Calculations with rev-vdW-DF2 in VASP 6.6.1 are used to find, among 12 crystals of space group I-42m, a crystal with a band gap of 1.135 eV, within 0.100 eV. The candidates are treated one at a time. Previous calculations have established the mean nearest-neighbour distance of each candidate. The table below presents these values.

```
candidate   mean nearest-neighbour distance (Å)
Cu2HgPbTe4                                2.663
Cu2WS4                                    2.267
WSi2GeO8                                  1.775
Li2AlGaI8                                 2.698
TiZnCu2S4                                 2.303
ZnGa2S4                                   2.312
Si3GeO8                                   1.667
SiGe3S8                                   2.216
CdAg2GeTe4                                2.708
Cu2HgSnTe4                                2.649
ZnCu2GeS4                                 2.296
AlPO4                                     1.609
```

For crystals of space group I-42m, previous results suggest that the mean nearest-neighbour distance and the band gap tend to move in opposite directions: those with a larger mean nearest-neighbour distance mostly have a smaller band gap. This serves as a guide in the present search.

1. Starting with TiZnCu2S4, the calculated band gap is 0.582 eV.
2. To raise the result, a candidate with a smaller mean nearest-neighbour distance is selected, namely SiGe3S8 (2.216 Å). It yields 0.932 eV.
3. Since the result falls short of the target, the next candidate is chosen with a smaller mean nearest-neighbour distance. This is WSi2GeO8, with a mean nearest-neighbour distance of 1.775 Å, and its calculation yields 1.202 eV.

The calculation for WSi2GeO8 gives 1.202 eV, which satisfies the target of 1.135 eV. The search thus ends after three runs.